To find the biaxial strain in the (001) plane that brings the mean nearest-neighbour distance of GaB2PN2 (I-4m2) to 1.8118 Å, within a tolerance of 0.0020 Å, a sequence of PET-OMat-S calculations was run with UPET. Because runs can be performed only at -1.2, 0, +1.2 and +2.4 %, the discussion that follows is confined to these settings.

The opening run is made at 0 % and returns 1.7850 Å. The result so far was too low, and since stretching a crystal usually moves its atoms apart, the next run used +1.2 %, which gave 1.7982 Å.

A linear estimate based on the two latest runs gives roughly +2.4 %, and the calculation at the closest available setting, +2.4 %, returns 1.8113 Å. As this result falls within the tolerance around the target of 1.8118 Å, the search stopped at this point.

Taken together, these calculations are summarized below in the order in which they were made.

\begin{tabular}{lr}
\hline
strain (\%) & mean nearest-neighbour distance (Å) \\
\hline
0 & 1.7850 \\
1.2 & 1.7982 \\
2.4 & 1.8113 \\
\hline
\end{tabular}